Search over 13 crystals of space group P3m1 that contain gold. Target maximum zone-centre phonon frequency without LO shift: 346.51 cm⁻¹ within 5.00 cm⁻¹. Each candidate is a separate PET-MAD-S 1.6 calculation in UPET. Candidates and their known mean atomic mass:

<table>
<tr><th>candidate</th><th>mean atomic mass (u)</th></tr>
<tr><td>CuAgAuSn</td><td>122</td></tr>
<tr><td>CuAuSnBi</td><td>147</td></tr>
<tr><td>InAuSb2</td><td>139</td></tr>
<tr><td>AgAuPdSn2</td><td>130</td></tr>
<tr><td>ScAuSe2</td><td>100</td></tr>
<tr><td>Al2CuAu</td><td>79</td></tr>
<tr><td>La2Au2GeSn</td><td>144</td></tr>
<tr><td>CuAuPd2Sn</td><td>118</td></tr>
<tr><td>InAuPdSn</td><td>134</td></tr>
<tr><td>InAuPtSn</td><td>156</td></tr>
<tr><td>AgAuPd2Sn</td><td>127</td></tr>
<tr><td>InAgAu3</td><td>163</td></tr>
<tr><td>AuPdSnBi</td><td>158</td></tr>
</table>

For crystals of space group P3m1 that contain gold, earlier results link mean atomic mass and maximum zone-centre phonon frequency without LO shift. A higher mean atomic mass mostly means a lower maximum zone-centre phonon frequency without LO shift. The next candidate is chosen on that basis. AuPdSnBi is calculated first. It gives 173.52 cm⁻¹. That is too low. Next comes a crystal with a lower mean atomic mass: Al2CuAu, at 79 u. It gives 347.86 cm⁻¹. The target was 346.51 cm⁻¹. This crystal meets it. No further candidates are needed.